Finding a crystal with a given longitudinal speed of sound among crystals of three elements

Among 10 crystals of three elements, we looked for a crystal whose longitudinal speed of sound came to 5.1 km/s, to within 0.1 km/s, running PET-MAD-S 1.6 in UPET 0.3.1 for one candidate at a time. The table below gave the mean atomic mass of each candidate, known before the search started.

| candidate | mean atomic mass (u) |
|---|---|
| La4SbP3 (Pm-3m) | 96 |
| Ga4As3N (P-43m) | 65 |
| BaPtPb (P2_13) | 180 |
| Sn3PbF8 (Pm-3m) | 60 |
| Ga6AsN5 (P31m) | 47 |
| Sc2BiF9 (Cmmm) | 39 |
| ZnCdTe2 (R3m) | 108 |
| SrWO4 (I4_1/amd) | 56 |
| In3Tl5C6 (Pm) | 103 |
| Al4As3P (R3m) | 45 |

Earlier work on crystals of three elements had shown that a higher mean atomic mass mostly meant a lower longitudinal speed of sound, so we chose accordingly.

Our first calculation was for Al4As3P and gave a longitudinal speed of sound of 6.1 km/s. It was too high, so we went for a crystal with a higher mean atomic mass. That was Ga4As3N, at 65 u, and it came out at 5.1 km/s. So this crystal was the one, and the search ended.